# Selecting from crystals that contain aluminium a crystal with a required formation energy

The target is a formation energy of −0.0714 eV/atom, within 0.0100 eV/atom, among 12 crystals that contain aluminium. Calculations with PBE+D3(BJ) in SIESTA were done for one candidate at a time. The following table shows the mean nearest-neighbour distance of each candidate, which was obtained in earlier calculations.

| candidate | structure | mean nearest-neighbour distance (Å) |
|---|---|---|
| AlGa3Sb4 | Cc | 2.671 |
| Al2PN | P3m1 | 2.030 |
| AlIn7N8 | P-42m | 2.099 |
| AlInBi2 | F-43m | 2.815 |
| Al2In3Sb2As3 | R3m | 2.617 |
| AlGa4As5 | R3m | 2.476 |
| AlGa3In2As6 | P3m1 | 2.506 |
| Zn3AlGaN4 | Cc | 1.896 |
| Al2In3Bi2As3 | R3m | 2.639 |
| Al2Ga2In4SbAs7 | Amm2 | 2.541 |
| Al5Ga3SbP7 | Cm | 2.384 |
| AlGa2In2Sb5 | Imm2 | 2.705 |

For crystals that contain aluminium, earlier results suggest that a larger mean nearest-neighbour distance usually goes with a higher formation energy. This trend helped to decide which candidate to try next. For the first candidate, AlIn7N8, the formation energy is −0.2622 eV/atom. The result falls short of the target, so Al5Ga3SbP7 was chosen for its larger mean nearest-neighbour distance (2.384 Å). It gives −0.4204 eV/atom. The result for Al5Ga3SbP7 moved away from the target, against the rule of thumb, so the mean nearest-neighbour distance is clearly not all that matters. The search continues below. Since the result is too low, I moved to AlInBi2, whose mean nearest-neighbour distance is larger at 2.815 Å, and this gives 0.1297 eV/atom. The last two results give a linear estimate of about 2.657 Å for the mean nearest-neighbour distance. Among those left, AlGa3Sb4 comes nearest at 2.671 Å, and its result is −0.1073 eV/atom. A linear estimate based on the last two results suggests a mean nearest-neighbour distance of about 2.693 Å. Of the remaining crystals, AlGa2In2Sb5 (2.705 Å) lies nearest to this, and its result is −0.0756 eV/atom. This lies close enough to the target of −0.0714 eV/atom, so the search ended with this crystal after five runs.